Finding the biaxial strain in the (001) plane at which ThCu2Sn2 (P4/nmm) reaches a target strain normal to the plane

We want a strain normal to the plane of 1.2 % for ThCu2Sn2 (P4/nmm), within 0.2 %. The setting to change is the biaxial strain in the (001) plane. All runs are r2SCAN calculations in the unnamed plane-wave code. The choice is limited to -2, -1, +1 and +2 %. A run at a setting in between is not possible.

The first setting is -2 %. It gives 2.2 %.
With the value too high, and knowing that a crystal that is stretched in a plane usually gets thinner across it, we choose +1 %. This run gives -1.4 %.
Fit a straight line to the last two points. It predicts the target at about -1.2 %. So we try -1 %, which gives 1.2 %.
This is close enough to 1.2 %. The search ends after three runs.